Question: which of 9 crystals of space group P4/nmm that contain nickel has a basal-plane product of resistivity and mean free path of 7.2 ×10⁻¹⁶ Ω m², within 0.7 ×10⁻¹⁶ Ω m²? The basal-plane product of resistivity and mean free path is calculated with PBEsol in VASP, one candidate at a time. For each candidate, the volume per atom from earlier calculations is as follows.

```
candidate  volume per atom (Å³)
NiPd                       12.6
VNiPd                      13.3
AlNi                       12.3
TaNi                       14.1
NiPdGe                     13.3
NiPtGe                     13.4
TiNi                       13.1
NiIrGe                     13.1
NiRuGe                     12.8
```

In earlier results for crystals of space group P4/nmm that contain nickel, volume per atom and basal-plane product of resistivity and mean free path mostly rise together, with a larger volume per atom corresponding to a larger basal-plane product of resistivity and mean free path. Candidates are chosen accordingly. Starting with TaNi gives 9.1 ×10⁻¹⁶ Ω m². Above target, so the next choice is NiPtGe, with a smaller volume per atom of 13.4 Å³. It yields 26.3 ×10⁻¹⁶ Ω m². With NiPtGe the result moved away from the target. The dependence on volume per atom is only approximate, and further candidates are tried. Since the result exceeds the target, the search turns to AlNi, whose volume per atom is smaller, at 12.3 Å³. Its result is 7.2 ×10⁻¹⁶ Ω m². With a deviation from 7.2 ×10⁻¹⁶ Ω m² inside the tolerance, this crystal is the one sought.